To see at which isotropic strain MgSe (rock salt) attains a width of the top valence band of 2.54 eV, within 0.02 eV, we run a sequence of calculations with PBEsol in the unnamed plane-wave code. We should keep in mind that runs can only be made at the following settings: -3, -2.5, -2, -1, -0.5, 0, +0.5, +1.5, +2.5 and +3 %.

Starting at -3 %, we find 2.86 eV. With the first run at one end of the range and its value too high, there is only one direction left to search. -0.5 % comes next and yields 2.62 eV. The straight line through the two most recent results crosses the target close to +0.33 %. So we run at +0.5 %, the nearest setting, and get 2.53 eV. The result is close enough to the target of 2.54 eV, and no further runs are needed.